# Adjusting biaxial strain in the (0001) plane to bring BN (P6_3/mmc) to a target density

I want the biaxial strain in the (0001) plane at which BN (P6_3/mmc) has a density of 2.21 g/cm³, to within 0.01 g/cm³. The runs are r2SCAN+rVV10 calculations in VASP 6.6.1. The settings available to me are -2.4, -1.2, 0, +1.2 and +2.4 %, and no others.

Starting point: -1.2 %, giving 2.39 g/cm³. The last result is too high, and stretching a crystal usually lowers its density. I therefore chose +1.2 % as the next setting. Result: 2.27 g/cm³. Drawing a straight line through the last two results, I expect the target near +2.4 %. I run the closest setting, +2.4 %, and get 2.21 g/cm³. Close enough to 2.21 g/cm³. I stop the search after three runs.